PBE calculations in VASP, one candidate at a time, are used to find which of 15 crystals that contain indium has a formation energy of -0.41 eV/atom to within 0.03 eV/atom. The table lists the mean nearest-neighbour distance of each candidate, taken from earlier calculations.

| candidate | structure | mean nearest-neighbour distance (Å) |
|---|---|---|
| AlInCu2S4 | P-3m1 | 2.24 |
| Al2InN3 | Imm2 | 1.94 |
| Al4In4P7N | Cm | 2.33 |
| Na5In3O4 | C2/m | 2.27 |
| AlInAs2 | R3m | 2.53 |
| In4SbAsP2 | C2 | 2.64 |
| InAuSn3 | Cc | 2.90 |
| GaIn3Sb3As | Pmm2 | 2.75 |
| ScInN2 | P-4m2 | 2.13 |
| AlIn2TlSb4 | P-4m2 | 2.82 |
| AlInO3 | R3c | 1.95 |
| Nb2InC | P6_3/mmc | 2.41 |
| AlIn3P4 | Pmm2 | 2.48 |
| Al3InAs3P | R3m | 2.47 |
| In2Co3 | P-3m1 | 2.52 |

The choice of candidates follows a trend seen earlier for crystals that contain indium. Those with a larger mean nearest-neighbour distance mostly have a higher formation energy.

The search starts at AlInAs2, which gives a formation energy of -0.34 eV/atom.

The result is too high. Moving to a smaller mean nearest-neighbour distance, Al3InAs3P at 2.47 Å gives -0.42 eV/atom.

This crystal is the one that was looked for, and the search ends.